Goal: among 9 crystals of space group Pmmm, find one with a maximum atomic spin moment of 4.13 μB, within 0.10 μB. Maximum atomic spin moment is calculated one candidate at a time with PBE+U in VASP 6.6.1.

Volume per atom of the candidates, from earlier calculations:

```
candidate   volume per atom (Å³)
Ba2LaMn3O7                  15.3
Ba2SrMn3O7                  14.9
Ca2LaMn3O7                  13.9
Sr3MgNi4O8                  13.1
SrCaNi2O4                   13.1
Ba2YNi3O7                   13.6
Sr3Mn4CdO8                  14.3
Sr2LaMn3O7                  14.5
Ba3CaV4O12                  12.4
```

The choice follows a trend seen before in crystals of space group Pmmm. A larger volume per atom there mostly means a larger maximum atomic spin moment.

The first crystal calculated is Ba2LaMn3O7, with a maximum atomic spin moment of 4.38 μB. Result too high. Next candidate Ba2SrMn3O7, volume per atom 14.9 Å³, smaller than before. Result 4.17 μB. Target met. This crystal ends the search after two runs.